The target was a transverse strain of 0.71 % for Zr5Al2C3 (R-3m), with a tolerance of 0.07 %, and the setting to find was the strain along [11-20] under uniaxial stress. All runs used PET-OMAD-S in UPET 0.3.1. I was limited to runs at -3, -1.5, +1.5 and +3 %, so no intermediate settings were tried.

I started at +1.5 %, which gave -0.36 %. Since a crystal that is stretched in one direction usually shrinks across it and the current value was too low, the next run went to -1.5 %. That run gave 0.35 %. A linear estimate from the previous two points gave about -3.0 %. I ran the nearest available setting, -3 %, which gave 0.70 %. Since that was close enough to 0.71 %, no further runs were needed.